### Minimum direct gap across crystals of space group C2

The question is which of 12 crystals of space group C2 has a minimum direct gap of 1.68 eV, within 0.20 eV. I calculated the minimum direct gap for one candidate at a time, with PBEsol in GPAW 26.7.0. The crystal structures had been relaxed beforehand with PBE, a different method from the one used here.

This table lists the known mean atomic mass of every candidate.

```
candidate  mean atomic mass (u)
TiGe2O6                      32
B3BiO6                       34
CdHg5Te6                    157
Bi2AsPO8                     54
ScInSi2O7                    30
SiGe3O8                      31
YScSi2O7                     27
YAlSi2O7                     26
LuInSi2O7                    42
Li2HfWO6                     47
LaYSi2O7                     36
CdHgS2                       94
```

Among crystals of space group C2, a higher mean atomic mass mostly goes with a smaller minimum direct gap. That is what earlier results show. It guided my choice here. The first candidate is CdHg5Te6. Its minimum direct gap comes out as 0.66 eV. Too low, so I picked CdHgS2, whose mean atomic mass is lower at 94 u. Its result is 0.79 eV. This falls short. Bi2AsPO8 has a lower mean atomic mass, 54 u, so I tried it next. It gives 3.36 eV. I stopped the search after three runs without a match. We were aiming for 1.68 eV. The results and the search rule put the wanted mean atomic mass between 54 u and 94 u. No candidate left untried has a mean atomic mass in that window. The closest was CdHgS2, with 0.79 eV.